# Tuning the density of H2C6S2I2O (P-1) by pressure

The target is a density of 3.67 g/cm³ for H2C6S2I2O (P-1), to within 0.04 g/cm³. The setting varied is pressure, and each run uses r2SCAN+rVV10 in the unnamed code. Runs exist for 0, 2, 4 and 8 GPa only.

The search begins at 2 GPa, with a result of 3.46 g/cm³. At this point the value is too low. From physics, pressure raises the density, so 8 GPa comes next, with a result of 3.97 g/cm³.

Drawing a straight line through the two latest results puts the target near 4.5 GPa. At 4 GPa, the nearest setting, the result is 3.67 g/cm³. With that, the result lies within the tolerance, and the search stops after three runs.